Adjusting strain along [0001] under uniaxial stress to reach a given density in CoSn (P6/mmm)

At which strain along [0001] under uniaxial stress does CoSn (P6/mmm) have a density of 8.84 g/cm³, within 0.02 g/cm³? This is determined with PBEsol calculations in the unnamed code. Permitted settings for the runs are -3, -1.5, 0, +1.5 and +3 %. Intermediate values are not available.

Starting at −1.5 % gives 9.07 g/cm³. The value is too high. Since stretching a crystal usually lowers its density, the next run uses +1.5 %, which gives 8.91 g/cm³. A linear estimate from the last two runs puts the target at about +2.8 %. The run at +3 %, the closest setting, gives 8.83 g/cm³. The result lies within the tolerance, and no further runs are needed.